# Search for a given effective electron mass among crystals that contain aluminium

For 11 crystals that contain aluminium, the effective electron mass is calculated successively with SCAN in VASP until one is found with a value of 0.446 mₑ, within 0.030 mₑ. The calculations rest on crystal structures obtained beforehand by relaxation with PBEsol.

For each candidate the band gap is known from prior calculations, as set out below.

\begin{tabular}{lrr}
\hline
candidate & structure & band gap (eV) \\
\hline
Al3In2As2P3 & R3m & 1.673 \\
ScAlO3 & R32 & 5.041 \\
La2ScAlO6 & Fm-3m & 3.707 \\
KZr2AlO6 & P4/mmm & 0.430 \\
AlGaS3 & Cm & 1.665 \\
Al5InSb2As4 & Pmm2 & 0.823 \\
Zn3AlGaN4 & Cc & 1.101 \\
ScAl5N6 & P3m1 & 3.428 \\
KAlSe2 & C2/c & 3.320 \\
YSc2AlN4 & P1 & 0.805 \\
InAlN2 & Pmn2\_1 & 1.448 \\
\hline
\end{tabular}

In crystals that contain aluminium, a larger band gap has usually been associated with a larger effective electron mass. This observation, limited to crystals that contain aluminium, guides the order in which candidates are examined.

1. For Al5InSb2As4, the first candidate, the effective electron mass is found to be 0.164 mₑ.
2. As the result is too low, AlGaS3 is chosen next, its band gap of 1.665 eV being larger. It produces 0.564 mₑ.
3. A linear estimate from the last two results puts the target near a band gap of 1.417 eV. Of the candidates still available, InAlN2, at 1.448 eV, is closest, and its calculation yields 0.199 mₑ.

The search ended without a match. The results obtained and the rule that guided the search indicate that the sought crystal would have a band gap between 1.448 eV and 1.665 eV, yet none of the remaining candidates falls within that range. The closest result was that of AlGaS3, at 0.564 mₑ.